The task here is to find the strain along a shortest lattice vector under uniaxial stress at which GeSe (single layer) has a mean nearest-neighbour distance of 2.4845 Å, allowing 0.0005 Å either way. The calculations use LDA in CP2K. The settings at which I am able to carry out runs are 0, +0.75, +1.5 and +3 %.

A run at 0 % comes first, and it yields 2.4891 Å.

My first run used a setting at the end of the range, and its value came out too high. Only settings on one side remain, so I try +0.75 % next, which gives 2.4867 Å.

The linear estimate from the last two runs puts the target at about +1.44 %. The nearest setting I can use is +1.5 %, and there I get 2.4843 Å.

That is close enough to the target of 2.4845 Å, and I stop after three runs.